Finding the strain along [0001] under uniaxial stress that gives Ta2NbCo8Mo (P3m1) the wanted density

Using GPAW with PBE, I looked for the strain along [0001] under uniaxial stress at which the density of Ta2NbCo8Mo (P3m1) came to 11.131 g/cm³, allowing a deviation of 0.008 g/cm³. I was limited to runs at -1.6, -0.8, 0, +0.8 and +1.6 %, so no intermediate settings were tried.

The first run, at +0.8 %, gave 11.171 g/cm³.

Since stretching a crystal usually lowers its density and the current value was too high, the next run went to +1.6 %. That run gave 11.131 g/cm³. The result was within the tolerance, which ended the search after two runs.